# Finding the biaxial strain in the (0001) plane at which GaInAsP (P3m1) reaches a target strain normal to the plane

The aim here is to find the biaxial strain in the (0001) plane at which the strain normal to the plane of GaInAsP (P3m1) equals 1.17 % to within 0.10 %. The calculations use LDA as implemented in CP2K 2026.2. Calculations are available only at -2.4, -1.2, +1.2 and +2.4 %.

The search starts at +2.4 %, where the result is −1.09 %.

It is known that a crystal that is stretched in a plane usually gets thinner across it. Given a result that is too low, the search continued with −1.2 %, which gave 0.57 %.

A straight line through the previous two results crosses the target at about −2.5 %. Taking the nearest available setting, −2.4 %, yields 1.17 %.

This meets the target 1.17 % within the tolerance, and no further run is needed.